**Crystals of two elements: locating a crystal with a prescribed band gap**

From 12 crystals of two elements, a crystal with a band gap of 6.6 eV, within 0.2 eV, was sought. Each candidate was calculated individually with revPBE+D3(BJ) in VASP. The table below gives the formation energy for each candidate, as obtained in previous calculations.

```json
[
  {"candidate": "Ge3Sn (P3m1)", "formation energy (eV/atom)": 0.0490},
  {"candidate": "GeO2 (P6_3/mmc)", "formation energy (eV/atom)": -1.2744},
  {"candidate": "HgO (Pnma)", "formation energy (eV/atom)": -0.2752},
  {"candidate": "Ge3Pb (P3m1)", "formation energy (eV/atom)": 0.2414},
  {"candidate": "SiO2 (P6_3/mmc)", "formation energy (eV/atom)": -2.6643},
  {"candidate": "PbI2 (R-3m)", "formation energy (eV/atom)": -0.9756},
  {"candidate": "CdSe (rock salt)", "formation energy (eV/atom)": -0.5096},
  {"candidate": "HgO (rock salt)", "formation energy (eV/atom)": -0.1604},
  {"candidate": "NaF (rock salt)", "formation energy (eV/atom)": -2.7964},
  {"candidate": "HgO (P3_221)", "formation energy (eV/atom)": -0.2741},
  {"candidate": "SiGe3 (P3m1)", "formation energy (eV/atom)": 0.0303},
  {"candidate": "HgO (P3_121)", "formation energy (eV/atom)": -0.2741}
]
```

Candidates were selected using the trend found earlier for crystals of two elements: a higher formation energy mostly came with a smaller band gap.

1. The initial candidate, HgO (rock salt), gave a band gap of 0.0 eV.
2. The next candidate, NaF, was chosen for its lower formation energy of -2.7964 eV/atom, because the previous value was too low. It gave 6.5 eV.

This crystal met the requirement, and the search ended after two runs.